### Debye temperature of crystals of space group Cm: search for a target value

To find which of 15 crystals of space group Cm has a Debye temperature of 123.39 K within 20.00 K, candidates are calculated singly with SevenNet-0 in SevenNet. The table lists the volume per atom of each candidate from earlier calculations.

| candidate | volume per atom (Å³) |
|---|---|
| TaBi2SbO8 | 14.16 |
| Cu4SiGeTe6 | 27.07 |
| Ge6TeSe5 | 25.27 |
| Si2GeO6 | 9.05 |
| YScIn2N4 | 13.13 |
| AlGa2In3N6 | 13.63 |
| Zn2Al3InO8 | 10.83 |
| Al2In3As2P3 | 24.98 |
| Mg2Zn3O5 | 12.36 |
| WMo7N8 | 10.29 |
| CoNi2RuSi8 | 13.68 |
| TaVCdO6 | 13.12 |
| Mg3Zn2CdO6 | 13.02 |
| Ga6SbAsP4 | 22.42 |
| Al2CuAg | 15.18 |

The choice among crystals of space group Cm is guided by earlier results. Within crystals of space group Cm, a larger volume per atom mostly comes with a lower Debye temperature.

The first candidate is Ga6SbAsP4, with a Debye temperature of 291.71 K.

Since the value is above the target, Cu4SiGeTe6 is chosen for its larger volume per atom of 27.07 Å³. Its result is 136.96 K.

This is the crystal sought. The search took two runs.